For ZnSiO3 (R3m), the share of O replaced by N is sought at which the gap between filled and empty levels equals 0.0 eV to within 0.1 eV. The calculations use PBEsol in VASP 6.6.1. Runs may be made at 0, 4.76, 8.33 and 16.67 %. No other settings are possible.

A first run is made at 4.76 %. It gives 0.6 eV.

Too high. With one run only, the direction is unclear, and a second run at 8.33 % is made. It yields 0.3 eV.

The change was in the right direction but too small. A run further on, at 16.67 %, gives 0.0 eV.

This value meets the tolerance, and no further runs are needed.

The table below records each run in the order performed.

```
share replaced (%),gap between filled and empty levels (eV)
4.76,0.6
8.33,0.3
16.67,0.0
```